This study searches for the strain along [100] under uniaxial stress that brings the uniaxial stress of WMo2Si6 (C222) to 7.08 GPa, to within 0.80 GPa, using PBEsol calculations in Quantum ESPRESSO. Only the settings -2, -1, +1 and +2 % were available for the runs.

We start at −1 %, where the calculation yields −4.09 GPa. At this point the result is too low. It is known that more stretching needs more tensile stress. This points the search toward +1 %, where the value is 3.80 GPa. According to a straight line through the previous two runs, the target lies at about +1.8 %. At +2 %, the setting closest to this, the calculation gives 7.31 GPa. This is within the tolerance of the target, so the search ends here.

The following table gathers every run from the preceding description, in chronological order.

| strain (%) | uniaxial stress (GPa) |
|---|---|
| −1 | −4.09 |
| 1 | 3.80 |
| 2 | 7.31 |